Picking a crystal with a set volume per atom from crystals that contain bromine

The aim is to find, among 14 crystals that contain bromine, a crystal with a volume per atom of 19.10 Å³ within 1.00 Å³. Candidates are calculated one after another with PBE in GPAW.

The known values of the mean atomic mass for all candidates are as follows.

| candidate | mean atomic mass (u) |
|---|---|
| Cs2GaTlBr3F3 (R3m) | 84 |
| CsBaBr2Cl (P4/mmm) | 93 |
| MgCuBiBr (P4/mmm) | 94 |
| SrCaAsBr (P4/mmm) | 71 |
| Rb2CaZnBr6 (Fm-3m) | 76 |
| CsSnBr2Cl (P4/mmm) | 89 |
| Tl4Br3Cl (Cmmm) | 137 |
| KGaBr3 (R3c) | 70 |
| Cs2Pb2I3Br3 (Pmmm) | 130 |
| Sr2Ca2AsPBr2 (I4/mmm) | 65 |
| Li2BrCl (P4/mmm) | 32 |
| Ag3BrCl2 (P-6m2) | 79 |
| Cs2Cd2Br3Cl3 (P-6m2) | 84 |
| CsTlIBr2 (P4/mmm) | 125 |

Among crystals that contain bromine, a higher mean atomic mass mostly goes with a larger volume per atom, according to earlier results. The search uses this to choose the next candidate. For Tl4Br3Cl, the first candidate, the calculated volume per atom is 32.16 Å³. To bring the value down, the search moves to a lower mean atomic mass. With 94 u, MgCuBiBr is chosen, and it gives 24.86 Å³. A linear estimate based on the last two results points to a mean atomic mass of about 60 u, and Sr2Ca2AsPBr2, the nearest remaining candidate at 65 u, yields 29.36 Å³. Against expectation, Sr2Ca2AsPBr2 gives a value further from the target, so the mean atomic mass is only part of the picture. The search continues. Since the value is too high, we turn to Li2BrCl, with a lower mean atomic mass of 32 u. The result is 19.05 Å³. That matches the target of 19.10 Å³, so this is the crystal that was sought.